## Which of the crystals of space group I-4 has the wanted effective electron mass?

The task is to find, among 8 crystals of space group I-4, one with an effective electron mass of 0.23 mₑ, within 0.03 mₑ. Candidates are calculated one after another with PBE in VASP 6.6.1. All calculations start from structures previously relaxed with r2SCAN. The minimum direct gap of each candidate is known from earlier calculations and is listed in the table below.

```
candidate  minimum direct gap (eV)
Sr2WTeO8                       3.1
Ca2WTeO8                       3.1
Zn4SiSnO8                      1.9
Ba2WTeO8                       3.2
Al4As2PN                       1.0
Zn4SiGeO8                      2.5
WPb2TeO8                       2.6
HfZn4SiO8                      2.6
```

Earlier results for crystals of space group I-4 show that those with a larger minimum direct gap mostly have a larger effective electron mass, and we use this to guide the choice. The first candidate is WPb2TeO8, and its effective electron mass comes out as 1.42 mₑ. The value is too high. Zn4SiSnO8, whose minimum direct gap is smaller at 1.9 eV, comes next and gives 0.27 mₑ. Because the last result is too high, the next choice is Al4As2PN, a crystal with a smaller minimum direct gap (1.0 eV). It gives 0.21 mₑ. This matches the target of 0.23 mₑ within the tolerance, so this crystal is the one we were looking for, found after three runs.